The runs below search for the biaxial strain in the (0001) plane that gives CaCN2 (R-3m) a minimum optical phonon frequency of 246.52 cm⁻¹, allowing 0.50 cm⁻¹ either way. They were done with PBEsol in Quantum ESPRESSO. The settings covered by the runs are -0.75, 0, +0.75 and +1.5 %. No other settings can be checked with this data.

Starting at 0 %, the calculation gives 249.64 cm⁻¹.

Too high so far. A second point is needed to find the direction, and the run at -0.75 % gives 252.29 cm⁻¹.

A linear estimate from the last two runs gives about +0.88 %. The next run is therefore at +0.75 %, the nearest available setting, and the result is 246.62 cm⁻¹.

That lies close enough to the target of 246.52 cm⁻¹, so no further runs are needed.